Which strain along [0001] under uniaxial stress gives Al3CoAu (P3m1) a volume per atom of 15.26 Å³, within 0.01 Å³? Runs with MACE-MPA-0 in MACE settle it. Calculations can be done at -2, -1, 0, +1 and +2 % and at no other setting.

At -1 % the result is 15.32 Å³.

The current value is too high. It is known that stretching a crystal usually gives it more volume. This points to -2 %, and the run there gives 15.26 Å³.

That result is close enough to 15.26 Å³. The search stops after two runs.